Calculations in the unnamed code with r2SCAN give the mean nearest-neighbour distance of one candidate at a time. The search covers 9 crystals that contain tantalum. The target is 2.144 Å, within 0.020 Å.

The mean atomic mass of each candidate is already known:

```json
[
  {"candidate": "TiTaSi (P3m1)", "mean atomic mass (u)": 85.63},
  {"candidate": "KNaTa2O6 (P4/mmm)", "mean atomic mass (u)": 52.00},
  {"candidate": "TaWSi4 (Cmmm)", "mean atomic mass (u)": 79.52},
  {"candidate": "TaPt6Mo (P-6m2)", "mean atomic mass (u)": 180.92},
  {"candidate": "ZrTiTa2W2 (Pmma)", "mean atomic mass (u)": 144.78},
  {"candidate": "TaBe2 (cubic Laves)", "mean atomic mass (u)": 66.32},
  {"candidate": "TaAlCoRh (P4mm)", "mean atomic mass (u)": 92.44},
  {"candidate": "NaTaO3 (cubic perovskite)", "mean atomic mass (u)": 50.39},
  {"candidate": "Ta2ZnCd3N6 (C2/m)", "mean atomic mass (u)": 70.71}
]
```

A rule from earlier results applies to crystals that contain tantalum. Those with a higher mean atomic mass mostly have a larger mean nearest-neighbour distance. So the mean atomic mass guides the choice.

Candidate one is TaAlCoRh. Its calculated mean nearest-neighbour distance is 2.541 Å. The value is above the target. Next is NaTaO3, with a lower mean atomic mass of 50.39 u. It gives 2.136 Å. The result matches 2.144 Å within the tolerance. The search among the crystals stops here.